# In-plane stress of WMoS4 (P-6m2) as a function of biaxial strain in the (0001) plane

For WMoS4 (P-6m2), the biaxial strain in the (0001) plane is sought that gives an in-plane stress of −10.19 GPa, with a tolerance of 0.90 GPa. All runs use LDA in Quantum ESPRESSO 7.5. Only the settings -3, -1.5, +1.5 and +3 % are available for the calculations.

Run 1, at +3 %, gives 8.32 GPa. At this stage the result is too high, and more stretching needs more tensile stress. Setting −1.5 % is therefore run next. It gives −4.85 GPa. A straight line through the last two runs reaches the target at about −3.3 %. The nearest available setting is −3 %, which gives −10.28 GPa. That lies within the tolerance, and no further runs are needed.

The following table lists the runs in full, in the order in which they were done.

| strain (%) | in-plane stress (GPa) |
|---|---|
| 3 | 8.32 |
| −1.5 | −4.85 |
| −3 | −10.28 |